A band gap of 2.872 eV, within 0.100 eV, is the target for a search among 11 crystals that contain oxygen. Each candidate is calculated in turn with HSE06@PBE in GPAW 26.7.0. All structures had previously been relaxed using PBEsol. The mean atomic mass is already known for each candidate and is listed below.

| candidate | structure | mean atomic mass (u) |
|---|---|---|
| LuGaO3 | R3c | 58.54 |
| Si3SnO8 | P3 | 27.58 |
| Ag3SbO3 | R3c | 70.48 |
| Si6GeSnO16 | Immm | 25.66 |
| AgAuO | Cmme | 106.95 |
| Li4Ge3SnN4O4 | P1 | 30.27 |
| SrHfSnPbO6 | P4/mmm | 68.80 |
| Mg2Ga3InO8 | R-3m | 35.76 |
| KAuO2 | Cmcm | 67.02 |
| CsInO2 | P6_3/mmc | 69.93 |
| Sr2TeO | P4/mmm | 79.71 |

For crystals that contain oxygen, earlier results indicate that the band gap is mostly smaller where the mean atomic mass is higher. Candidates are chosen accordingly.

1. Calculation of the first candidate, CsInO2, yields 3.592 eV.
2. A higher mean atomic mass is sought because the last value is too high. The candidate Ag3SbO3 (70.48 u) is taken and gives 2.881 eV.

The search is concluded after two runs. The candidate Ag3SbO3 gives 2.881 eV, which meets the target of 2.872 eV.